## Matching a prescribed transverse speed of sound within a set of crystals of space group P-4m2

The question is which of 8 crystals of space group P-4m2 has a transverse speed of sound of 2.48 km/s, within 0.04 km/s. I calculate the transverse speed of sound for one candidate at a time with PET-OMat-S in UPET 0.3.1.

For each candidate the mean nearest-neighbour distance is available from earlier calculations and is listed here.

| candidate | mean nearest-neighbour distance (Å) |
|---|---|
| Ba2Mg4PbSb3 | 3.09 |
| HfSnS4 | 2.51 |
| BiVO4 | 2.19 |
| HfTaC2 | 2.11 |
| YGaN2 | 2.09 |
| TiSnS4 | 2.46 |
| NbSiC2 | 1.97 |
| Mn4Co2SiGe | 2.45 |

Guide for the search: among crystals of space group P-4m2, earlier results show that a larger mean nearest-neighbour distance mostly comes with a lower transverse speed of sound.

Run 1: Ba2Mg4PbSb3, with a transverse speed of sound of 1.52 km/s.

The last value is too low. I continue with HfSnS4, whose mean nearest-neighbour distance of 2.51 Å is smaller, and get 2.28 km/s.

I estimate with a straight line through the last two results that the target lies at a mean nearest-neighbour distance of about 2.36 Å. The nearest remaining candidate, Mn4Co2SiGe (2.45 Å), gives 3.58 km/s.

Too high. The next candidate has a larger mean nearest-neighbour distance: TiSnS4 (2.46 Å). The result is 2.63 km/s.

I stopped the search after four runs. The results and the search rule point to a mean nearest-neighbour distance between 2.46 Å and 2.51 Å for a crystal with a value near 2.48 km/s, yet no candidate I have not yet computed lies in this interval. Of the crystals computed, TiSnS4 came closest, with 2.63 km/s.